This section seeks the biaxial strain in the (001) plane at which Ba2ZrTiO6 (P4/mmm) attains a density of 6.45 g/cm³, to within 0.03 g/cm³, using PBEsol as implemented in VASP. Calculations are available only at -3, -1.5, 0, +1.5 and +3 %, so the answer can be given only in terms of these settings.

The search begins at 0 %, where the calculation yields 6.17 g/cm³.

The present value is too low. Given that stretching a crystal usually lowers its density, the appropriate step is towards −3 %, and the run at that setting returned 6.43 g/cm³.

The result is thus within the tolerance, which concludes the search after two runs.